Search among crystals of space group Pmm2 for a specified mean nearest-neighbour distance

Target: a mean nearest-neighbour distance of 2.005 Å, within 0.020 Å, among 13 crystals of space group Pmm2. Each candidate is calculated in turn with PBEsol in ABINIT. Listed below is the mean atomic mass of each candidate, known in advance.

| candidate | mean atomic mass (u) |
|---|---|
| BaSrTi2O6 | 41.7 |
| Al7GaN8 | 23.2 |
| MgPbSeS | 85.6 |
| ZnPbSeS | 95.9 |
| TiSnPb2O6 | 67.7 |
| Si2GeSn | 61.9 |
| Ba2TiSnO6 | 53.7 |
| CuAuIBr | 116.8 |
| Al2AsP | 40.0 |
| BaSrZrTiO6 | 46.0 |
| GaInSbAs | 95.3 |
| TaW2MoC4 | 86.6 |
| Na2CdSiO4 | 31.3 |

Among crystals of space group Pmm2, a higher mean atomic mass has mostly gone with a larger mean nearest-neighbour distance in earlier results, and the search uses this as a guide.

First up is GaInSbAs, at 2.582 Å. With the result too high, the search moves to Al7GaN8, whose mean atomic mass is 23.2 u, a lower value. It yields 1.900 Å. From the last two results, a linear estimate calls for a mean atomic mass of roughly 34.3 u. Next is Na2CdSiO4, with 31.3 u, returning 2.016 Å. This is the crystal the search was looking for, so it ends here.